## Tuning the density of YNi5 (P6/mmm) by biaxial strain in the (0001) plane

Runs with MACE-MPA-0 in MACE 0.3.16 determine at which biaxial strain in the (0001) plane the density of YNi5 (P6/mmm) comes to 7.539 g/cm³, within 0.010 g/cm³. Runs are possible only at the following settings: 0, +1, +2 and +3 %.

At 0 % the result is 7.739 g/cm³. So far the result is too high, and because stretching a crystal usually lowers its density, the search moves to +2 %: 7.536 g/cm³.

This is within the tolerance. The search is complete after two runs. Between the runs, 7.539 g/cm³ is reached at about +1.97 % by interpolation.